Using PET-OMat-S in UPET 0.3.1, we look for the share of P replaced by N at which the lattice parameter a of Al3Ga2In3P8 (Cm) equals 25.86 Å to within 0.20 Å. Keep in mind that calculations are available only at 0, 12.5, 62.5, 87.5 and 100 %, so the answer has to be one of these settings.

A first run at 62.5 % gives 23.41 Å. Too low. To learn which direction helps, we make a second run at 100 % and obtain 21.72 Å.

Drawing a straight line through the last two results, we expect the target at about 8 %. The nearest setting we can use is 12.5 %, and it gives 25.86 Å. This is within the tolerance, so the search stops here.